I look for a band gap of 5.891 eV, within 0.200 eV, among 10 crystals of space group P6_3/m. Each candidate is calculated separately with PBE in Quantum ESPRESSO. Each candidate's mean nearest-neighbour distance, taken from earlier calculations, is shown below.

| candidate | mean nearest-neighbour distance (Å) |
|---|---|
| Si3As4 | 2.41 |
| Sr3CrN3 | 2.13 |
| Si3Sb4 | 2.65 |
| Si3N4 | 1.75 |
| Nb3Te4 | 2.82 |
| SiP2O7 | 1.56 |
| SiAs2O7 | 1.73 |
| SiSb2O7 | 1.83 |
| Sr3GaN3 | 2.20 |
| Sn3N4 | 2.05 |

Earlier results for crystals of space group P6_3/m show that those with a larger mean nearest-neighbour distance mostly have a smaller band gap. I use this to choose candidates.

1. Starting with Si3As4: 0.000 eV.
2. That is below the target. Next is SiP2O7, with a smaller mean nearest-neighbour distance of 1.56 Å. Result: 5.768 eV.

This is the crystal I was looking for.